We search for the pressure that brings the mean nearest-neighbour distance of Sr2TaSnO6 (P4/mmm) to 2.190 Å within 0.001 Å, using PBE in VASP 6.6.1. The setup permits calculations at 0, 1.5, 3 and 4.5 GPa and at no other settings.

The search begins at 0 GPa, which gives 2.201 Å. The current result is too high, and pressure usually brings the atoms closer together. The search therefore tries 1.5 GPa next and obtains 2.195 Å. A straight line through the last two runs reaches the target at about 2.7 GPa. The nearest available setting is 3 GPa, which gives 2.190 Å. The result lies within the tolerance, which ends the search after three runs.